The aim is to identify, among 16 crystals that contain aluminium, a crystal with a formation energy of -2.4636 eV/atom within 0.1000 eV/atom, calculating the formation energy of one candidate after another with PBE in VASP 6.6.1. Values of the volume per atom from earlier calculations are available for all candidates and are shown below.

| candidate | structure | volume per atom (Å³) |
|---|---|---|
| ScAlIn2N4 | P-42m | 14.2 |
| Al3GaO6 | Pm | 9.7 |
| La3Al2GaO9 | P-3m1 | 11.4 |
| Mg3Mn3Al7 | P6_3/mmc | 16.2 |
| TiAl5CoMo | P4/mmm | 14.7 |
| Al5Co4Ni | P4/m | 11.7 |
| Al2NiCu | Imm2 | 13.1 |
| NbAlB4 | Pmmm | 8.9 |
| Al3Sb2N | P3m1 | 23.0 |
| SrAl2PbO6 | R32 | 11.0 |
| AlGaO3 | Cm | 10.3 |
| Al4Ga4Sb5As3 | P3m1 | 27.6 |
| Hf6Al16Co7 | Fm-3m | 14.8 |
| Al4AgRhRu2 | R-3m | 14.0 |
| VMn4Al8 | I4/mmm | 14.3 |
| Tm4Al6Ga6Co | Im-3m | 18.2 |

Among crystals that contain aluminium, a larger volume per atom has generally gone together with a higher formation energy in earlier results, which helps to decide which candidate to try.

The calculation for SrAl2PbO6, the first candidate, yields a formation energy of -2.2793 eV/atom. As the result is too high, the search moves to a smaller volume per atom and takes AlGaO3 (10.3 Å³), which comes out at -2.4133 eV/atom. The value is close enough to the target of -2.4636 eV/atom, so the search ends with this crystal.